I sought the biaxial strain in the (001) plane at which the band gap of Li2AlGaO4 (C2/m) reaches 4.38 eV within 0.01 eV, using PBE calculations in VASP 6.6.1. Calculations can be carried out only at the following settings: 0, +1, +2 and +3 %.

The first run, at +3 %, gave 4.28 eV. My first run, at an end of the range of settings, fell short of the target. With every remaining setting on one side of it, I continued with +2 % and obtained 4.38 eV. The result agrees with the target within the tolerance, and the search was complete after two runs.